**The pressure at which GeSe4C (C2/m) attains a chosen density**

The aim here is to find the pressure at which GeSe4C (C2/m) has a density of 5.008 g/cm³ to within 0.070 g/cm³. We address this with PBEsol in the unnamed plane-wave code. Runs are available at 0, 1.5, 3 and 6 GPa and at no other settings.

At 0 GPa, the starting point, the result is 4.198 g/cm³. The value so far is too low. Since pressure raises the density, the next run moved to 3 GPa, which gave 5.013 g/cm³. This is close enough to 5.008 g/cm³ to satisfy the tolerance, and the search stops at this point.